Finding the right pressure for a chosen lattice parameter c in TaReMo2S8 (P2/m)

At which pressure does the lattice parameter c of TaReMo2S8 (P2/m) reach 11.978 Å, to within 0.020 Å? Calculations with rev-vdW-DF2 in VASP can answer that. Runs are possible at 0, 1.5, 3 and 4.5 GPa, and at no other settings.

The first run, at 3 GPa, gives 11.861 Å.
It is well established that pressure usually shortens the lattice parameters. Given that the current value is too low, 1.5 GPa is the natural next choice, and it yields 11.991 Å.
That meets the target within the tolerance, so no further runs are needed.